## Searching crystals that contain magnesium for a wanted effective electron mass

Which of 11 crystals that contain magnesium has an effective electron mass of 1.012 mₑ, within 0.020 mₑ? We calculate the effective electron mass with PBEsol in VASP, one candidate at a time. Here are the values of minimum direct gap for the candidates, known from earlier calculations.

| candidate | structure | minimum direct gap (eV) |
|---|---|---|
| Mg3Zn2HgO6 | Cm | 0.8 |
| MgScSe2I | I-4m2 | 1.8 |
| MgCdCu4Si2Se8 | Pm | 0.6 |
| Mg2Sc3AlO8 | R-3m | 4.2 |
| MgZnO2 | P4/mmm | 2.8 |
| Mg3Se2S | I-4m2 | 2.7 |
| Mg3Te2Se | I-4m2 | 2.1 |
| MgCd3Sn2O8 | Pm | 0.9 |
| MgHfAl2O6 | R32 | 3.8 |
| MgGeO3 | R32 | 3.1 |
| KLiMgTe2 | I-4m2 | 2.3 |

For crystals that contain magnesium, earlier results point to a simple trend: the minimum direct gap and the effective electron mass tend to rise together, so a larger minimum direct gap mostly means a larger effective electron mass. That trend guides our choice.

The first candidate is Mg3Zn2HgO6, and its effective electron mass comes out at 0.233 mₑ. The result is below the target. We therefore move to a larger minimum direct gap and try Mg2Sc3AlO8 (4.2 eV), which gives 1.001 mₑ. So this crystal is the one we were searching for, and we can stop here.